**Target density for Si3SnO8 (Pmmm), varying the share of Si replaced by Ge**

This search looks for the share of Si replaced by Ge that brings the density of Si3SnO8 (Pmmm) to 6.40 g/cm³, within 0.07 g/cm³, using rigid-ion Morse in LAMMPS. The settings open to us are limited to 0, 33.3, 66.7 and 100 %.

The first run, at 66.7 %, gives 5.94 g/cm³.

Too low. With one point the direction is unknown, so the next run is at 100 %, giving 6.41 g/cm³.

100 % meets the target with 6.41 g/cm³, after two runs.